Choosing among crystals of space group R-3 by their band gaps

Among 13 crystals of space group R-3, we look for one with a band gap within 0.200 eV of 3.472 eV. Calculations with r2SCAN+rVV10 in the unnamed code are run for one candidate at a time.

The following table gives the known mean atomic mass for each candidate.

| candidate | mean atomic mass (u) |
|---|---|
| Li2NbBiO6 | 41.18 |
| CrCl3 | 39.59 |
| Mg3SeO6 | 24.79 |
| CaGeO3 | 32.14 |
| TiZnO3 | 32.25 |
| Sc2O3 | 27.58 |
| CdSiO3 | 37.70 |
| SiSbTe3 | 106.53 |
| Cu2ReCl6 | 58.44 |
| LiNbO3 | 29.57 |
| AgBiP2Se6 | 85.26 |
| In2O3 | 55.53 |
| MgCoO3 | 26.25 |

Earlier results for crystals of space group R-3 show that those with a higher mean atomic mass mostly have a smaller band gap. This guides the choice.

Our first choice is CrCl3, and its band gap is 2.425 eV. To bring the value up, we pick a crystal whose mean atomic mass is lower: Mg3SeO6, at 24.79 u. The result is 3.385 eV. The search is therefore complete after two runs, and this crystal is the answer.